**Adjusting the lattice parameter c of Ag5Br4F (I4/mmm) by pressure**

The question for Ag5Br4F (I4/mmm) is at which pressure its lattice parameter c reaches 5.40 Å, within 0.01 Å. We answer it with PBEsol calculations in ABINIT. Runs exist for 0, 1.5, 3 and 6 GPa and for no other settings, so the question has to be answered on this grid.

We start at 0 GPa and obtain 5.43 Å.

Our current result is too high. We know from physics that pressure usually shortens the lattice parameters. This points to 1.5 GPa as the next setting, and the calculation gives 5.40 Å.

The result therefore meets the target of 5.40 Å within the tolerance, and we end the search.